Among 9 crystals that contain oxygen, one with a minimum direct gap of 1.59 eV, within 0.10 eV, is sought. Candidates are calculated one at a time with rMS-RPBEl in VASP 6.6.1.

Earlier calculations supply the following values of formation energy:

| candidate | structure | formation energy (eV/atom) |
|---|---|---|
| MgBi2O6 | C2/m | −0.9136 |
| Ba2BiPO6 | Fm-3m | −1.9609 |
| Ba2BiSbO6 | R-3 | −1.9038 |
| Ba2SiO4 | I4/mmm | −2.5334 |
| BaWO4 | I4_1/a | −2.5014 |
| Ba2BiAsO6 | Fm-3m | −1.7957 |
| Sr2SiO4 | I4/mmm | −2.6475 |
| HfGeO4 | Cmmm | −2.3563 |
| Ca2SiO4 | I4/mmm | −2.7513 |

In earlier results for crystals that contain oxygen, formation energy and minimum direct gap mostly move in opposite directions, a higher formation energy coming with lower values of minimum direct gap. The next candidate is chosen accordingly.

1. The first result, for Ba2BiSbO6, is 2.72 eV.
2. This is above the target. A candidate with a higher formation energy should help, and Ba2BiAsO6 has one, at −1.7957 eV/atom. Its result is 2.38 eV.
3. This is more than the target, which points toward a higher formation energy. MgBi2O6, with −0.9136 eV/atom, gives 0.27 eV.

For a target of 1.59 eV, the search rule and the results so far narrow the formation energy to between −1.7957 eV/atom and −0.9136 eV/atom. No untried candidate lies in this interval, so the search stops here. The closest result remains 2.38 eV, for Ba2BiAsO6.